Finding the share of P replaced by N that gives GaP (wurtzite) a set lattice parameter c

UPET calculations with PET-OMat-S guide the search. The target is a lattice parameter c of 5.252 Å for GaP (wurtzite), within 0.060 Å. We vary the share of P replaced by N. We restrict the search to the settings we can compute, which are 0, 16.7, 66.7, 83.3 and 100 %.

The search starts at 83.3 %, with a result of 5.423 Å. The result lies too high. A single run cannot show the trend. We test 66.7 % and get 5.597 Å. We draw a straight line through the last two results. It hits the target near 100 %. We run at 100 %, the closest setting, and get 5.241 Å. This is close enough. We end the search here.